### Searching among crystals of space group P4/mmm for a given formation energy

The question addressed here is which of 10 crystals of space group P4/mmm has a formation energy of -0.46 eV/atom, within 0.06 eV/atom. The formation energy is calculated with PBEsol in VASP for one candidate at a time.

For all candidates the mean atomic mass is known in advance, as the following table shows.

| candidate | mean atomic mass (u) |
|---|---|
| Al2Pt9Ge | 156.9 |
| NbWMo2 | 117.2 |
| CoNiPt4 | 149.7 |
| NiRu | 79.9 |
| KGdCo2O6 | 41.0 |
| TiGa2Ag | 73.8 |
| Al5Co4Pt | 56.6 |
| AlIr2W | 148.8 |
| ZrHfTi2N4 | 52.7 |
| Lu6ZnInC2 | 125.4 |

Earlier results for crystals of space group P4/mmm show that those with a higher mean atomic mass mostly have a higher formation energy, and this trend guides the choice of candidates.

The first crystal calculated is KGdCo2O6, which gives -1.68 eV/atom. This falls short of the target, and the search therefore turns to a crystal with a higher mean atomic mass, namely Lu6ZnInC2 (125.4 u). Its result is -0.47 eV/atom. It follows that this is the crystal being looked for, found after two runs.